For LuGa3O6 (Cm), which share of Ga replaced by Al brings the density to 5.323 g/cm³, give or take 0.060 g/cm³? We find out by running PBE in VASP. Keep in mind that the runs are limited to 0, 33.3, 66.7 and 100 %.

Starting at 66.7 %, we obtain 5.717 g/cm³. The value is too high, and one run alone does not show the direction, so we add a run at 100 %. Result: 5.296 g/cm³. That is within the tolerance, so the search ends here after two runs. If we interpolate between the runs, the value hits 5.323 g/cm³ exactly at roughly 97.9 %.